## Biaxial strain in the (0001) plane as a control on the density of GaAlN2 (P3m1)

This section traces a search for the biaxial strain in the (0001) plane at which the density of GaAlN2 (P3m1) equals 4.36 g/cm³, within 0.01 g/cm³, based on PBE calculations performed in Quantum ESPRESSO. It should be kept in mind that the calculations were restricted to 0, +1.2, +2.4 and +3.6 %.

The first run, at 0 %, gives 4.61 g/cm³. The current value is too high, and the physics offers a clear guide here: stretching a crystal usually lowers its density. Following this, the search turns to +2.4 %, where the value is 4.44 g/cm³. A straight line through the last two runs reaches the target at about +3.5 %. The nearest available setting is +3.6 %, which gives 4.36 g/cm³. That result is close enough to the target, so no further runs are needed. In total the search took three runs.